Here is how I found the strain along [100] under uniaxial stress at which SiGeSn2O8 (Pmmm) has a band gap of 1.88 eV, to within 0.01 eV. All runs were done with r2SCAN in VASP 6.6.1. The settings open to us are -0.5, 0, +0.5 and +1 %, and no other values can be run.

At 0 %, the first calculation came out at 1.85 eV. The value was too low. A single run says nothing about the direction, so the second run went to +0.5 %, where the result was 1.82 eV.

A straight line through the last two runs reaches the target at about -0.50 %, and the nearest setting available is -0.5 %, which gave 1.88 eV. Since this lies within the tolerance, the search was complete after three runs.